Finding a target longitudinal speed of sound among crystals with the cubic Laves structure

The search covers 10 crystals with the cubic Laves structure and looks for a longitudinal speed of sound of 4.578 km/s ± 0.100 km/s. Each candidate gets its own PET-OMAD-S calculation in UPET.

The table gives the known mean atomic mass of each candidate.

```
candidate  mean atomic mass (u)
LaAl2                        64
Au2Bi                       201
NaAu2                       139
NaPt2                       138
InPt2                       168
LuRh2                       127
LaIr2                       174
CaAl2                        31
MgW2                        131
V2Mo                         66
```

Earlier results on crystals with the cubic Laves structure guide the selection. Where the mean atomic mass is higher, the longitudinal speed of sound is mostly lower.

The first calculation treats CaAl2 and yields 6.429 km/s. The result exceeds the target. We move to a higher mean atomic mass and pick LuRh2 (127 u), which gives 4.525 km/s. The value falls within the tolerance, which makes this the crystal the search looks for.